Which of 12 crystals that contain bismuth had a minimum direct gap of 1.10 eV, to within 0.10 eV, was determined by calculating one candidate at a time with PBE in Quantum ESPRESSO. The following table gives the volume per atom of the candidates, as found in earlier calculations.

```
candidate      structure  volume per atom (Å³)
Ba2TaBiS6          Fm-3m                 27.04
Sr6BiSbN2          Fm-3m                 28.55
NaBiO2              C2/m                 17.97
Li2Pd4BiAsO8        P4mm                 13.25
NaBiO2          P6_3/mmc                 19.48
SrCuBiS3            Cmcm                 23.01
SrBi2O6            P-31m                 16.64
LuAl2BiO6         P4/mmm                 10.39
TaBiO4          I4_1/amd                 16.17
KZr2BiO6            Pmm2                 14.80
LaAl2BiO6         P4/mmm                 11.03
Na2Sr6BiSbO12        R-3                 15.41
```

Since earlier results for crystals that contain bismuth had mostly paired a larger volume per atom with a smaller minimum direct gap, this relation was used to pick the next candidate.

Sr6BiSbN2 was calculated first and gave 0.31 eV. This was too low, so a crystal with a smaller volume per atom came next: SrCuBiS3, with 23.01 Å³. It gave 1.54 eV. A linear estimate from the last two results placed the target near a volume per atom of 24.99 Å³. The closest remaining candidate was Ba2TaBiS6, at 27.04 Å³, which gave 1.16 eV. This crystal was the one sought, and no further candidates were examined.